# A search over the pressure for a wanted band gap of BN (R3m)

We look for the pressure that brings the band gap of BN (R3m) to 4.00 eV within 0.01 eV, calculating with rev-vdW-DF2 in Quantum ESPRESSO. We can perform runs at 0, 1.5, 3 and 4.5 GPa, but at no other settings.

A first calculation at 0 GPa returns 4.09 eV. The value obtained at the extreme setting used first is too high. This leaves only the settings on one side to be examined, beginning with 3 GPa, for which the calculation gives 3.93 eV. Assuming a straight-line dependence through the last two runs, the target would be met at about 1.7 GPa. At 1.5 GPa, the nearest available setting, the result is 4.00 eV. The result lies close enough to the target of 4.00 eV, and the search stops after three runs.

Each run mentioned above appears once in the table below, in the order of execution.

| pressure (GPa) | band gap (eV) |
|---|---|
| 0 | 4.09 |
| 3 | 3.93 |
| 1.5 | 4.00 |